Among 13 crystals of space group Cm, which one has a minimum direct gap of 0.82 eV? The tolerance is 0.10 eV. Candidates are calculated one after another with HSEsol in VASP. Structural relaxation was done separately, using PBE.

Each candidate's mean atomic mass is already known. The table below shows these values.

| candidate | mean atomic mass (u) |
|---|---|
| Al3SbAsP | 51.4 |
| AlGa3As2P2 | 56.0 |
| Li4SiGeS6 | 26.7 |
| BaSrTi2O6 | 41.7 |
| Ba4Cu2Se3O3 | 80.1 |
| Sb2Te2Se | 115.5 |
| Li4SiGeSe6 | 50.2 |
| Zr2TiPb3O9 | 66.4 |
| Al3GaB2As6 | 51.8 |
| Sn2Pb3SeS4 | 106.6 |
| Hf3GeO8 | 61.3 |
| Li4SiGeTe6 | 74.5 |
| Al3InSb2P2 | 62.7 |

The choice of candidates follows a trend seen in earlier results for crystals of space group Cm. In these, a higher mean atomic mass usually comes with a smaller minimum direct gap. The calculation for AlGa3As2P2 comes first. It yields 1.82 eV. The target is lower than this result. A candidate with a higher mean atomic mass is therefore chosen. Li4SiGeTe6, at 74.5 u, gives 1.70 eV. The value is above the target. The next candidate needs a higher mean atomic mass. Ba4Cu2Se3O3 has 80.1 u and gives 0.93 eV. The result exceeds the target. So we choose Sn2Pb3SeS4, whose mean atomic mass is higher at 106.6 u. Its result is 0.39 eV. The search does not find the wanted crystal. Its mean atomic mass is expected between 80.1 u and 106.6 u, according to the results and the guiding rule. No untried candidate has a mean atomic mass in that interval. The best result so far belongs to Ba4Cu2Se3O3, with 0.93 eV. This conclusion rests on four runs in total.